We look for a density of 9.9 g/cm³, within 0.5 g/cm³, among 14 crystals of space group Immm, calculating one candidate at a time with EAM in LAMMPS.

We already have the mean atomic mass for all of them, as listed below.

```
candidate	mean atomic mass (u)
AlCo3	50.9
AlW3	144.6
Au4Pt	196.6
Ni5Pd2	72.3
Pd3Pt2	141.9
PdPt2	165.5
WMo3	117.9
FeCoNi5Pt	75.4
Ni2Cu3	61.6
Ni2Pd	74.6
Al3Cu2	41.6
Ni2Pt	104.2
Co2NiCu2	60.7
Ag2Pd	107.4
```

Among crystals of space group Immm, a higher mean atomic mass mostly goes with a higher density, according to earlier results. This helps us choose. We start with Ni2Pt. Its density comes out as 14.7 g/cm³. To come down, we choose AlCo3, whose mean atomic mass is lower, at 50.9 u. Its result is 7.0 g/cm³. Draw a straight line through the last two results: it reaches the target at a mean atomic mass of about 71.0 u. Among those left, Ni5Pd2 with 72.3 u is nearest. Its result is 9.8 g/cm³. This crystal meets the target within the tolerance, and the search ends after three runs.